The question is which of 12 crystals that contain carbon has a mean nearest-neighbour distance of 2.082 Å, within 0.040 Å. The mean nearest-neighbour distance was calculated for one candidate at a time, with MACE-MPA-0 in MACE 0.3.16. The candidates and their known mean atomic masses are as follows.

```
candidate  structure  mean atomic mass (u)
ScInC3N6         R3c                  25.4
Si3CO8            P1                  18.7
Ta3Nb3CN5         Cm                  75.3
VSiC2         P6_3mc                  25.8
Gd3SbC         Pm-3m                 121.1
Sc6InSnC2      Fm-3m                  52.7
Hf2C          rutile                 123.0
SrYCo4C4        F222                  46.0
Si4GeC3         Amm2                  27.6
GeC           P6_3mc                  42.3
ZrTaC2          C2/m                  74.0
ZrHf3AsC3       Pmmm                  92.2
```

Among crystals that contain carbon, a higher mean atomic mass has generally gone together with a larger mean nearest-neighbour distance in earlier results. The selection here is guided accordingly.

1. Starting with Si3CO8, the result is 1.531 Å.
2. The value is too low. Moving to a higher mean atomic mass, the next candidate was ZrTaC2, with 74.0 u, and it gave 2.260 Å.
3. A linear estimate from the last two points places the target near a mean atomic mass of 60.5 u. The closest remaining candidate is Sc6InSnC2, at 52.7 u, which yielded 2.452 Å.
4. The result for Sc6InSnC2 moved away from the target, against the rule of thumb, so the mean atomic mass is evidently not all that counts. Since the result is above the target, I chose a crystal with a lower mean atomic mass, namely ScInC3N6 (25.4 u), which gave 1.409 Å.
5. Draw a straight line through the last two points. It reaches the target at a mean atomic mass of roughly 43.0 u. GeC, at 42.3 u, is the closest match left. It gives 2.002 Å.
6. A linear estimate from the last two results points to a mean atomic mass near 44.6 u. The closest remaining candidate is SrYCo4C4, at 46.0 u, which gives 2.079 Å.

That matches the target of 2.082 Å, so this crystal is the one looked for.